This search looks for a crystal with a band gap of 1.137 eV, within 0.100 eV, among 12 films with (100) faces. Each candidate is calculated separately with PBE as implemented in VASP.

Earlier calculations give the following values of mean nearest-neighbour distance for the candidates.

| candidate | crystal structure | film | mean nearest-neighbour distance (Å) |
|---|---|---|---|
| TaNbN2(100) | Imm2 | 8.9 Å | 2.158 |
| Li3Mg2(100) | C2/m | 14.4 Å | 2.925 |
| Mg3ZnO4(100) | I4/mmm | 10.7 Å | 2.116 |
| SrCaSi(100) | Pnma | 8.1 Å | 3.117 |
| CuAu3Sn4(100) | C2/m | 11.0 Å | 2.691 |
| Sr2ZrTiO6(100) | I4/m | 8.5 Å | 2.062 |
| AgAu5(100) | C2/m | 14.3 Å | 2.911 |
| Nb2WMo2(100) | – | 13 Å, W at the surface | 2.656 |
| Mg5CdO6(100) | C2/m | 13.9 Å | 2.095 |
| BaLaGaO4(100) | I4mm | 4.0 Å | 2.157 |
| Na2Ag2TeO(100) | Cmm2 | 12.2 Å | 2.226 |
| In3Sb2P(100) | I-4m2 | 4.5 Å | 2.682 |

Earlier results for films with (100) faces show that those with a larger mean nearest-neighbour distance mostly have a smaller band gap. This guides the choice of candidates.

1. For the first candidate, In3Sb2P(100), the band gap comes out as 0.722 eV.
2. This is below the target, so a crystal with a smaller mean nearest-neighbour distance is taken next: Nb2WMo2(100), with a mean nearest-neighbour distance of 2.656 Å. It gives 0.000 eV.
3. For Nb2WMo2(100), the result departs from the target instead of approaching it. This indicates that the mean nearest-neighbour distance does not account for everything. The search continues nonetheless. With the value too low, the next choice is Na2Ag2TeO(100), whose mean nearest-neighbour distance of 2.226 Å is smaller. The calculation gives 1.202 eV.

The result agrees with the target of 1.137 eV within the tolerance, and this crystal is therefore the one that was sought.